We have 9 crystals that contain antimony and want one with a volume per atom of 27.79 Å³, allowing 0.30 Å³. Calculations with rev-vdW-DF2 in CP2K are made for one candidate at a time.

We start from the mean atomic mass of the candidates, known in advance and given in the following table.

```
candidate   structure  mean atomic mass (u)
GeSb2Te4          R3m                   118
ZrPtSb2Br2         Pm                   115
SrCu2Sb2       P4/nmm                    92
GaSb         wurtzite                    96
SrIn2SbP       P6_3mc                    94
GeBiSbS4          R3m                    76
Al2In2Sb3N       Cmm2                    83
Al3SbAsP         Imm2                    51
Al3GaInSb5         Cm                    87
```

Among crystals that contain antimony, a higher mean atomic mass has mostly gone together with a larger volume per atom in earlier results, and this guides our choice.

Our first candidate, GeSb2Te4, has a volume per atom of 32.36 Å³. The value lies above the target. Moving to a lower mean atomic mass, we calculate SrCu2Sb2, whose mean atomic mass is 92 u, and get 23.34 Å³. The result is below the target. We therefore try ZrPtSb2Br2, with a higher mean atomic mass of 115 u, and obtain 26.84 Å³. With three runs completed, the search has found nothing, and it is worth seeing why it stops. The rule guiding the search, applied to the results so far, calls for a mean atomic mass between 115 u and 118 u when aiming at 27.79 Å³. No untried candidate falls between those values. The closest we came was 26.84 Å³, for ZrPtSb2Br2.